Runs with PET-OMat-S in UPET are used to find the biaxial strain in the (001) plane at which Zr2CrMo5N8 (P2/m) reaches a density of 8.10 g/cm³. A deviation of up to 0.02 g/cm³ is accepted. The settings available for runs are 0, +1.2, +2.4 and +3.6 %, and no others.

We start at 0 %. The result is 8.23 g/cm³.

So far the result is too high. Since stretching a crystal usually lowers its density, the next run uses +1.2 %. The result is 8.10 g/cm³.

The tolerance is met, so the search ends. It took two runs in total.